We calculate the minimum direct gap of 12 crystals that contain gallium one by one with SCAN in VASP 6.6.1 until one reaches 1.40 eV within 0.04 eV. All structures have already been relaxed with PBE+D3(BJ), and we use them as they are. We already know the mean atomic mass of all candidates, as the following table shows.

| candidate | structure | mean atomic mass (u) |
|---|---|---|
| Ga2In2Se3S | P3m1 | 80 |
| GaCuBr4 | C2/m | 75 |
| Ga2SeS | R3m | 63 |
| Ga2TeSe | P-6m2 | 87 |
| Ga4Te2SeS | Pm | 81 |
| GaIn3S4 | Cm | 68 |
| GaInSe2 | R3m | 86 |
| GaIn3Se2S2 | P3m1 | 80 |
| Ga4Te2SeS | P3m1 | 81 |
| GaSe | P-6m2 | 74 |
| Ga2SeS | P3m1 | 63 |
| Ga5In3TeSe7 | Cm | 86 |

The search relies on earlier results for crystals that contain gallium, in which a higher mean atomic mass mostly comes with a smaller minimum direct gap.

First we calculate Ga2TeSe and obtain 0.34 eV. To bring the value up, we take Ga2SeS (R3m), a crystal with a lower mean atomic mass of 63 u. The result is 1.39 eV. This is the crystal in question, and the search ends after two runs.